## Search for the shear strain between [110] and [001] at which GaAs (zinc blende) reaches a target mean nearest-neighbour distance

The shear strain between [110] and [001] at which the mean nearest-neighbour distance of GaAs (zinc blende) equals 2.450 Å within 0.001 Å is sought. Calculations are carried out with HSE06 in VASP. Runs are restricted to the settings 0, +0.75, +1.5 and +2.25 %.

The initial setting is 0 %, for which the calculation gives 2.458 Å. With the first run made at a limit of the range and its value too high, settings on only one side are left for consideration. +1.5 % is selected next. The result is 2.450 Å. This is within the tolerance around the target of 2.450 Å, and the search is ended after two runs.